**Which of the zirconium-doped crystals that contain oxygen has the required change in volume per atom**

In this exercise, the change in volume per atom of 11 zirconium-doped crystals that contain oxygen is calculated candidate by candidate with PBE in Quantum ESPRESSO, until one is found at -1.5 % within 0.2 %.

For each candidate, the distance to the site's neighbours has already been calculated. The table gives these values.

\begin{tabular}{lrrr}
\hline
candidate & crystal structure & defect & mean distance to neighbours (Å) \\
\hline
Al2O3 & C2/m & Zr-doped, cell of 30 atoms & 2.0521 \\
ScAl3O6 & R3 & Zr-doped, cell of 40 atoms & 2.1675 \\
Hf2SiGeO8 & I-4 & Zr-doped, cell of 24 atoms & 2.2277 \\
TiO & P-62m & Zr-doped, cell of 36 atoms & 2.1779 \\
LaYAl2O6 & R32 & Zr-doped, cell of 40 atoms & 2.1955 \\
Li2NbBiO6 & R-3 & Zr-doped, cell of 40 atoms & 2.0894 \\
AlGaIn2O6 & R3 & Zr-doped, cell of 40 atoms & 2.1112 \\
LaYTa2O8 & P2 & Zr-doped, cell of 24 atoms & 2.1310 \\
LaTaO4 & P2\_1/c & Zr-doped, cell of 24 atoms & 2.1060 \\
Al3InO6 & R3 & Zr-doped, cell of 40 atoms & 2.1123 \\
YTaO4 & P2/c & Zr-doped, cell of 24 atoms & 2.2939 \\
\hline
\end{tabular}

Earlier results for zirconium-doped crystals that contain oxygen show that those with a larger distance to the site's neighbours mostly have a smaller change in volume per atom. This guides the choice of the next candidate.

For Zr-doped Al2O3, the first candidate, the change in volume per atom is found to be 3.2 %. As the result is too high, we proceed to Zr-doped Hf2SiGeO8, whose distance to the site's neighbours of 2.2277 Å is larger. The calculation gives 0.3 %. The value lies above the target, which points to a crystal with a larger distance to the site's neighbours. For Zr-doped YTaO4, with 2.2939 Å, the result is -2.1 %. The closest result of the search was -2.1 %, obtained for Zr-doped YTaO4. It does not complete the exercise, however. The rule applied throughout, combined with the results so far, confines the wanted distance to the site's neighbours to the interval from 2.2277 Å to 2.2939 Å, and no untried candidate has a value there. After three runs, the search is ended without a crystal being found.